The question is which of 10 crystals that contain niobium reaches a formation energy of −3.37 eV/atom within 0.10 eV/atom. Each candidate gets its own LDA calculation in SIESTA.

Below is the mean nearest-neighbour distance of each candidate, taken from earlier calculations.

| candidate | structure | mean nearest-neighbour distance (Å) |
|---|---|---|
| NbW | R-3m | 2.769 |
| NbAlC2 | P4/mmm | 2.171 |
| BaZrNbSnO6 | P4mm | 2.179 |
| Hf2NbVO8 | Cmm2 | 1.983 |
| NbMo | CsCl type | 2.753 |
| TaNb7N8 | Fmm2 | 2.200 |
| Ta2Nb3P5 | R-3m | 2.491 |
| ScNbO4 | Pc | 1.980 |
| NbSeS | P-6m2 | 2.511 |
| TaNb3Br4N4 | P3m1 | 2.235 |

In earlier results for crystals that contain niobium, the mean nearest-neighbour distance and the formation energy mostly rise together, with a larger mean nearest-neighbour distance usually meaning a higher formation energy. This guides my choice. For NbW, the first candidate, I get 0.45 eV/atom. The result is too high. Next is Hf2NbVO8, whose mean nearest-neighbour distance is smaller at 1.983 Å, and it gives −3.42 eV/atom. This crystal meets the target within the tolerance, and I stopped after two runs.